The aim is to find, among 15 crystals of space group C2/m, a crystal whose Fermi velocity is 9.457 ×10⁵ m/s within 0.300 ×10⁵ m/s. Each candidate is calculated in turn with PBE in the unnamed code.

We list the mean nearest-neighbour distance of the candidates in the table below. The values are taken from earlier calculations.

<table>
<tr><th>candidate</th><th>mean nearest-neighbour distance (Å)</th></tr>
<tr><td>CoNi2Ru</td><td>2.5263</td></tr>
<tr><td>CoNi2Pt</td><td>2.5306</td></tr>
<tr><td>GaInSb2</td><td>2.9490</td></tr>
<tr><td>CoCu</td><td>2.4490</td></tr>
<tr><td>GaInAs2</td><td>2.7419</td></tr>
<tr><td>RhIr3</td><td>2.7160</td></tr>
<tr><td>CoNi2Pd</td><td>2.5153</td></tr>
<tr><td>GaInP2</td><td>2.6315</td></tr>
<tr><td>NiCu2Pt</td><td>2.5616</td></tr>
<tr><td>Se</td><td>2.6773</td></tr>
<tr><td>MnPd</td><td>2.6638</td></tr>
<tr><td>Ni2AgAu</td><td>2.6892</td></tr>
<tr><td>AgAuPd2</td><td>2.8477</td></tr>
<tr><td>GaAlSb2</td><td>2.8595</td></tr>
<tr><td>TiNbMo2</td><td>2.7243</td></tr>
</table>

We rely on a trend found in earlier results for crystals of space group C2/m. A larger mean nearest-neighbour distance there mostly comes with a higher Fermi velocity. This trend informs which candidate to try. The search starts with CoNi2Pt, which gives 2.554 ×10⁵ m/s. Since the value is too low, GaAlSb2 is taken next for its larger mean nearest-neighbour distance of 2.8595 Å. The result is 9.662 ×10⁵ m/s. The crystal therefore meets the target. No further candidates were examined.